We search 9 crystals of space group P2/m for a Fermi velocity of 2.5 ×10⁵ m/s within 0.1 ×10⁵ m/s, running PBE in GPAW on one candidate after another. The table below lists the known mean atomic mass of each candidate.

```
candidate  mean atomic mass (u)
NbW3                        161
MnCo3                        58
TiTaRe2                     150
TaRe2Mo                     162
NiPtMo2                     111
Fe2CoCu                      59
Fe2CoPt                      91
Ni2PdPt                     105
Cu2AgIr                     107
```

Within crystals of space group P2/m, a higher mean atomic mass mostly means a higher Fermi velocity, as earlier results show. This trend steers the selection.

The first candidate is TaRe2Mo, with a Fermi velocity of 5.3 ×10⁵ m/s.

Too high. The next choice is Ni2PdPt, with a lower mean atomic mass of 105 u, and it returns 2.6 ×10⁵ m/s.

This crystal fits the target of 2.5 ×10⁵ m/s, and the search stops here.